Finding the pressure that gives Y2GaInO6 (R3) a chosen lattice parameter a

Here we search for the pressure that gives Y2GaInO6 (R3) a lattice parameter a of 5.436 Å, to within 0.004 Å. The calculations are done with PET-OMAD-S, using UPET. We cannot choose any setting we like here. The only ones we can run are 0, 4, 8, 12 and 16 GPa.

The search starts at 0 GPa, where the result is 5.494 Å. Let us use what we know from physics. The current value is too high, and pressure usually shortens the lattice parameters. That points us toward 4 GPa, and the calculation gives 5.463 Å.

A straight line through the last two runs reaches the target at about 7.5 GPa. The nearest setting available is 8 GPa, and it gives 5.439 Å. This is within the tolerance, so we stop. In total the search needed three runs.